To determine the share of Hf replaced by Ti at which HfSe2 (CdI2 type) attains a density of 6.94 g/cm³, within 0.10 g/cm³, a series of r2SCAN+D3(BJ) calculations was carried out in GPAW. Calculations are available only at 0, 25, 50, 75 and 100 %, so the search is confined to these settings.

Starting at 50 %, the calculation gives 6.39 g/cm³. To learn how the value responds, a second run at 0 % follows the first, too low, result. It gives 7.39 g/cm³. Drawing a straight line through the last two points suggests a setting of about 22 %. The calculation at 25 %, the nearest possible value, gives 6.91 g/cm³. This is close enough to the target of 6.94 g/cm³, and the search ended after three runs.